Here the pressure serves as the setting to be tuned. The goal is a change in volume per atom of −1.0 % for GaAlAs2 (P3m1), within 0.1 %, as calculated with PET-OMat-S in UPET. Each calculation must use one of the settings 0.5, 1, 1.5 and 2 GPa. Settings outside this list are not available.

The search begins at 2 GPa, which gives −3.0 %.

The first run was made at an extreme setting. Its result was too low. This left only the settings on one side as candidates. The next choice was 1.5 GPa, which gave −2.3 %.

A linear estimate from the last two results points to about 0.57 GPa. The run at 0.5 GPa, the closest available setting, gives −0.8 %.

The runs at 0.5 GPa and 1.5 GPa enclose the target. The intermediate setting 1 GPa gives −1.5 %.

No available setting gives a result within the tolerance. The target of −1.0 % is bracketed by the neighbouring settings 0.5 GPa and 1 GPa. Of these, 0.5 GPa comes closest, with −0.8 %. A straight line through the two results meets the target at roughly 0.64 GPa.